### A search over biaxial strain in the (001) plane for a chosen minimum direct gap of AlGa2BN4 (P-42m)

For AlGa2BN4 (P-42m), the question was at which biaxial strain in the (001) plane its minimum direct gap would equal 4.04 eV, to within 0.01 eV. Runs with r2SCANh in VASP were made to answer it. The crystal structures had been relaxed with PBEsol before these calculations were made. Only the settings 0, +0.75, +1.5 and +2.25 % were available for the runs.

At 0 %, the first run gave 4.14 eV. Since the first run was at the limit of the range and gave too high a value, every remaining candidate lay on one side of it. The following run used +0.75 % and returned 4.11 eV. A straight line through the last two runs reached the target at about +2.50 %. The nearest available setting was +2.25 %, which gave 4.04 eV. This was within the tolerance, and the search ended there.